At what biaxial strain in the (100) plane does TiMo3N4 (P2/m) get a density of 8.530 g/cm³, within 0.020 g/cm³? Calculations with PBEsol in VASP 6.6.1 answer that. Settings other than -2.4, -1.6, -0.8 and 0 % could not be run, so only those values are covered.

Starting at 0 %, the result is 8.389 g/cm³. The value so far is too low. Since stretching a crystal usually lowers its density, the next setting to try is -0.8 %, which gave 8.475 g/cm³.

From a linear estimate through the last two runs, the target should be near -1.31 %. The closest available setting, -1.6 %, gives 8.560 g/cm³. No setting hits the target. The target of 8.530 g/cm³ lies between the results for -1.6 % and -0.8 %, two neighbouring settings, but neither is within tolerance. The closest is -1.6 % at 8.560 g/cm³, and a straight line between the two results reaches the target at about -1.32 %.